This entry documents a search for the biaxial strain in the (001) plane at which MgF2 (rutile) attains a band gap of 6.96 eV (tolerance 0.02 eV), using PBE in VASP. Results exist for the settings -1.5, 0, +1.5 and +3 % only. Intermediate settings were not computed.

The first run, at 0 %, gives 6.85 eV. The value is too low, and a single point does not indicate the direction of change. A second run at +3 % gives 6.63 eV. From the last two points, a linear estimate puts the target at roughly -1.5 %. The nearest setting is -1.5 %, where the result is 6.96 eV. The search therefore ends, having required three runs in total.

The following table gives all runs described above, in the order in which they were made.

| strain (%) | band gap (eV) |
|---|---|
| 0 | 6.85 |
| 3 | 6.63 |
| -1.5 | 6.96 |